**Finding the biaxial strain in the (110) plane for a set mean nearest-neighbour distance in W3MoO12 (P4/mmm)**

At which biaxial strain in the (110) plane does the mean nearest-neighbour distance of W3MoO12 (P4/mmm) come to 1.8751 Å, within 0.0020 Å? Calculations with PBEsol in VASP answer this. Only the settings -2.4, -1.2, 0, +1.2 and +2.4 % are available for this search.

At +2.4 %, the first calculation gives 1.9162 Å. So far the result is too high, and stretching a crystal usually moves its atoms apart. The next run therefore uses +1.2 % and yields 1.9081 Å. A linear estimate from the last two runs puts the target near -3.7 %. The run at -2.4 %, the closest setting available, gives 1.8756 Å. This lies within the tolerance, so the search stops here.